At which biaxial strain in the (001) plane does the strain normal to the plane of NiIrSi2 (Pmn2_1) reach -1.782 %, within 0.300 %? We answer this with PET-OMAD-S calculations in UPET 0.3.1. The available settings are -3, -1.5, +1.5 and +3 %. No other settings can be run.

First run: +3 %, giving -3.418 %. So far the result is too low. We know that a crystal that is stretched in a plane usually gets thinner across it. This points to -1.5 %, which gives 1.645 %.

The linear estimate is about +1.5 %. We use +1.5 %, the nearest setting, and obtain -1.650 %. The value is close enough. The search ends after three runs.